We want to find the strain along [11-20] under uniaxial stress at which CrNiTe2 (P-3m1) has a density of 8.115 g/cm³, give or take 0.008 g/cm³. To find it, we run PBEsol calculations in VASP. The available settings are limited to -3, -1.5, 0, +1.5 and +3 %.

The first calculation is done at 0 %. It comes out at 8.033 g/cm³. Our current value is too low, and stretching a crystal usually lowers its density. The search therefore moves to -3 %, which gives 8.112 g/cm³. The result is close enough to the target, so we are done after two runs.